We seek the share of Ag replaced by Pt at which TaAg4 (I4/m) has a longitudinal speed of sound of 3.945 km/s, to within 0.030 km/s, and we use r2SCAN in the unnamed code to find it. We can run the calculation only at 0, 25, 50, 75 and 100 %.

The search opens with a run at 75 %. It yields 4.328 km/s. This value is too high, and one run does not tell us which way to go, so we add a second run at 50 %. It gives 4.214 km/s.

The previous step moves toward the target but stops short of it. A run further on, at 25 %, returns 4.046 km/s. A straight line through the two latest runs meets the target near 10 %. The closest setting on offer is 0 %. It returns 3.933 km/s. The result is close enough to the target of 3.945 km/s, so no further run is needed.